Which of 14 films with (010) faces that contain carbon has an electron affinity of 1.509 eV, within 0.080 eV? We calculate the electron affinity for one candidate at a time, using HSE06@PBE in GPAW. Before these calculations, the structures had been relaxed with a different method, PBEsol. Earlier calculations give the band gap for each candidate. They are listed in the table below.

| candidate | crystal structure | film | band gap (eV) |
|---|---|---|---|
| Sr2CN2Cl2(010) | C2/m | 8.5 Å | 4.30 |
| CaC2(010) | C2/c | 6.1 Å | 3.22 |
| BaCSNCl(010) | P2_1/m | 9.1 Å | 5.20 |
| KCSN(010) | Pbcm | 6.6 Å | 5.50 |
| LiHC2O2(010) | P-1 | 9.4 Å | 4.47 |
| Si2CN4(010) | P2_1/m | 5.5 Å | 3.83 |
| Pb3C3S2O7(010) | – | 8 Å, S at the surface | 3.28 |
| CsCNO(010) | Pnma | 9.6 Å | 5.61 |
| LiC(010) | Immm | 7.2 Å | 3.90 |
| Ge2SnC3(010) | Imm2 | 5.0 Å, H-capped | 3.47 |
| RbC2N3(010) | Pbcm | 9.8 Å | 5.57 |
| K4C4S3N4O(010) | – | 13 Å, O at the surface | 5.32 |
| K4SeC4S3N4(010) | – | 13 Å, Se at the surface | 5.14 |
| K4TeC4S3N4(010) | – | 13 Å, Te at the surface | 4.62 |

For films with (010) faces that contain carbon, earlier results show that the band gap and the electron affinity mostly move in opposite ways. So a larger band gap points to a smaller electron affinity. I chose candidates with this in mind. We start with BaCSNCl(010). The result is 1.188 eV. The result is below the target. The next candidate should have a smaller band gap. We choose K4TeC4S3N4(010), at 4.62 eV. It gives 1.469 eV. This result is within the tolerance, so the search is over. This is the crystal we wanted.